Search over biaxial strain in the (100) plane for a target in-plane stress in TiTaGe2 (Pmm2)

Our aim was to locate the biaxial strain in the (100) plane at which TiTaGe2 (Pmm2) has an in-plane stress of −3.20 GPa, allowing a deviation of 0.40 GPa, and we did this through a series of PBEsol calculations in VASP. The set of settings we were able to run comprises -2, -1, +1 and +2 % and nothing else.

Our starting point was +1 %, where the calculation gave 2.23 GPa.

Since more stretching needs more tensile stress, and the value found so far was too high, the search shifted to −1 %, where the result was −1.89 GPa.

A linear estimate from the latest two points places the target at roughly −1.6 %, and the run at the nearest setting, −2 %, returned −3.14 GPa.

Since this is within the tolerance, the search was complete.